# Searching crystals that contain molybdenum for a wanted maximum zone-centre phonon frequency without LO shift

The aim here is to find, among 11 crystals that contain molybdenum, one with a maximum zone-centre phonon frequency without LO shift of 281.1 cm⁻¹ to within 30.0 cm⁻¹. Each candidate is calculated in turn using PET-OMAD-S in UPET.

Each candidate's mean atomic mass is known in advance, as the following table shows.

| candidate | structure | mean atomic mass (u) |
|---|---|---|
| TiMo3 | R-3m | 83.93 |
| Ta2NbMoC2 | P3m1 | 95.80 |
| MoSiN2 | R-3m | 38.01 |
| MoAsP | Cmc2_1 | 67.28 |
| W4Mo | R-3m | 166.26 |
| InMo3Te3 | P6_3/m | 112.21 |
| Mo3B2C | Amm2 | 53.58 |
| ReMoO6 | P4mm | 47.27 |
| WMoSi4 | P2 | 65.36 |
| MoPbO3 | cubic perovskite | 70.23 |
| TiVMoC2 | R3m | 43.76 |

Among crystals that contain molybdenum, earlier results indicate that the mean atomic mass and the maximum zone-centre phonon frequency without LO shift tend to move in opposite directions. This is used to guide the choice. We begin with Mo3B2C, whose maximum zone-centre phonon frequency without LO shift comes out as 1171.7 cm⁻¹. That is too high, so we turn to a crystal with a higher mean atomic mass: W4Mo, whose mean atomic mass is 166.26 u. It gives 230.9 cm⁻¹. With the result below the target, we try InMo3Te3, whose mean atomic mass of 112.21 u is lower. Its result is 268.0 cm⁻¹. That settles it: this is the crystal the search set out to find.